Searching among crystals of space group P3m1 that contain selenium for a chosen Debye temperature

The search covers 10 crystals of space group P3m1 that contain selenium, with the goal of a Debye temperature of 160.0 K within 5.0 K. One candidate at a time is calculated with SevenNet-0, run in SevenNet.

For each candidate, the mean nearest-neighbour distance has been computed before. The following table lists these values.

| candidate | mean nearest-neighbour distance (Å) |
|---|---|
| Mg6TeSe5 | 2.6132 |
| Zn3Te2Se | 2.5893 |
| Zn2Cd2TeSe3 | 2.5805 |
| Hg4TeSe3 | 2.7293 |
| Mg4TeSe3 | 2.6228 |
| Zn4TeSe2S | 2.4688 |
| Zn2HgTe2Se | 2.6528 |
| Li3LaSeC | 2.3737 |
| MgZnSeS | 2.4239 |
| Zn5PbSe6 | 2.5223 |

The search is guided by a trend seen in earlier results for crystals of space group P3m1 that contain selenium, where a larger mean nearest-neighbour distance mostly comes with a lower Debye temperature.

We begin with Zn5PbSe6, for which the calculation gives 182.0 K. The value is above the target. The next candidate therefore has a larger mean nearest-neighbour distance: Zn3Te2Se, at 2.5893 Å, gives 195.9 K. Against the rule of thumb, Zn3Te2Se gave a value further from the target. The mean nearest-neighbour distance alone does not decide the outcome, and the search goes on. Since the last result is too high, Zn2HgTe2Se is chosen next for its larger mean nearest-neighbour distance of 2.6528 Å. The calculation gives 157.4 K. The result falls within the tolerance, so this crystal is the one sought, found after three runs.